Which of the crystals that contain calcium had the formation energy we wanted

Among 13 crystals that contain calcium, we looked for a crystal whose formation energy came to -2.300 eV/atom, to within 0.200 eV/atom, running PW91 in GPAW 26.7.0 for one candidate at a time. Here is the mean nearest-neighbour distance for each candidate, as known from earlier calculations.

\begin{tabular}{lrr}
\hline
candidate & structure & mean nearest-neighbour distance (Å) \\
\hline
CaAg3 & Cu3Au type & 3.10 \\
CaPdF6 & R-3 & 1.98 \\
CaF2 & Pnma & 2.33 \\
BaCaSn2O6 & Fm-3m & 2.23 \\
Ca2InAgO4 & P4/mmm & 2.17 \\
SrCaF4 & R-3m & 2.41 \\
CaF2 & P4/mmm & 2.40 \\
CaMgS2 & R-3m & 2.70 \\
Ca3Ag & Cu3Au type & 3.56 \\
CaPdBr6 & R-3 & 2.58 \\
CaF2 & Pmc2\_1 & 2.28 \\
CaF2 & rutile & 2.27 \\
CaZn2Ga2 & P4/nmm & 2.67 \\
\hline
\end{tabular}

For crystals that contain calcium, earlier results suggested that when the mean nearest-neighbour distance was larger, the formation energy was mostly higher too. That steered the choice.

The search began with CaZn2Ga2, at -0.347 eV/atom.

With the result above the target, we chose Ca2InAgO4, which had a smaller mean nearest-neighbour distance at 2.17 Å, and got -1.705 eV/atom.

Since the result was above the target, we moved to a smaller mean nearest-neighbour distance and took CaPdF6 (1.98 Å), which gave -2.317 eV/atom.

So this was the crystal we had been looking for.